Search over 12 crystals of two elements for an effective electron mass of 0.801 mₑ, within 0.030 mₑ. One WC calculation per candidate, run in FLEUR. All geometries come from a prior relaxation with r2SCAN. Earlier calculations give the band gap of each candidate:

| candidate | structure | band gap (eV) |
|---|---|---|
| AlP | wurtzite | 1.8 |
| BAs | zinc blende | 1.1 |
| CsF | rock salt | 5.4 |
| ZrO2 | P4_2/nmc | 4.0 |
| CdS | wurtzite | 1.0 |
| AcBr3 | P6_3/m | 4.0 |
| TiO2 | P4_2/nmc | 2.5 |
| BiCl3 | P6_3/m | 2.9 |
| BP | wurtzite | 0.9 |
| Sn3As4 | P-43m | 0.4 |
| GaP | wurtzite | 1.3 |
| BP | zinc blende | 1.2 |

For crystals of two elements, earlier results link band gap and effective electron mass: where the band gap is larger, the effective electron mass is mostly larger as well. This sets the order of the search.

The search starts at AlP, which gives an effective electron mass of 0.318 mₑ. Too low. ZrO2, whose band gap is 4.0 eV, is larger in band gap and gives 0.780 mₑ. This crystal meets the target within the tolerance. The search stops here.